### Tuning the band gap of Ga3InSe4 (P3m1) through the share of In replaced by Al

I wanted to find the share of In replaced by Al at which Ga3InSe4 (P3m1) has a band gap of 0.936 eV (tolerance 0.020 eV), so I ran VASP with LDA at several settings. All structures had been relaxed with PBE+D3(BJ) first, and I used them as they were. Any run I do has to be at one of 0, 33.3, 66.7 and 100 %, as no other settings are possible.

I began with 66.7 %, which gave 0.774 eV.
This was too low. To see which way the value moves, I ran 33.3 % as well and got 0.619 eV.
That moved away from the target. I switched to 100 %, on the other side, and got 0.934 eV.
This meets the target of 0.936 eV within the tolerance, and I ended the search after three runs.